Selecting among crystals of three elements by transverse speed of sound

Among 17 crystals of three elements, we look for one with a transverse speed of sound of 1.54 km/s, to within 0.10 km/s. Candidates are calculated one after another with PBE+D4 in CP2K 2026.2. Before the search, the volume per atom of each candidate is known from previous calculations, as listed below.

| candidate | volume per atom (Å³) |
|---|---|
| Cd4SeS3 (P-43m) | 26.4 |
| Al2AsP (R3m) | 21.5 |
| GaBP2 (R3m) | 15.6 |
| Al3SbAs2 (I-4m2) | 24.8 |
| Li4SeS (R-3m) | 16.4 |
| In2PN (Pmc2_1) | 20.4 |
| Al3AsP2 (I-4m2) | 21.1 |
| La2Se2S (P-6m2) | 34.4 |
| KBiO2 (R-3m) | 17.7 |
| Cd2SeS (P-4m2) | 27.2 |
| Al2SbAs (P3m1) | 26.0 |
| In3AsP2 (I-4m2) | 26.7 |
| Cs3RbH4 (Pm-3m) | 30.5 |
| In3SbP2 (P3m1) | 28.8 |
| Al3AsP2 (Imm2) | 21.1 |
| BaLiH3 (cubic perovskite) | 12.4 |
| BaLiCl3 (cubic perovskite) | 22.9 |

Guide for the search: in earlier results for crystals of three elements, a larger volume per atom mostly came with a lower transverse speed of sound. Starting with In3AsP2, the transverse speed of sound comes out as 2.42 km/s. The value exceeds the target. A crystal with a larger volume per atom is next, Cs3RbH4 with 30.5 Å³, and it gives 1.58 km/s. This is the crystal sought. It was found after two runs.